Setting the mean nearest-neighbour distance of Ti2AlGa (Pmmm) through the thickness of a film with (110) faces

At what thickness of a film with (110) faces does the mean nearest-neighbour distance of Ti2AlGa (Pmmm) reach 2.7090 Å, to within 0.0020 Å? This is answered with a series of PET-OMAD-S calculations in UPET. The permitted settings are fixed at 4.6, 6.9, 9.3 and 11.6 Å, and no other values can be requested.

At 11.6 Å, the initial run yields 2.7341 Å. The first run used a setting at the end of the available range, and its result was too high. Only settings on one side therefore remain, and the next to try is 9.3 Å, which gives 2.7319 Å. The last step went the right way but not far enough, so the next run is at 4.6 Å. It gives 2.6934 Å. With the target bracketed by 4.6 Å and 9.3 Å, the search continues at 6.9 Å. The result is 2.7093 Å. As this falls within the tolerance, the search is complete after four runs.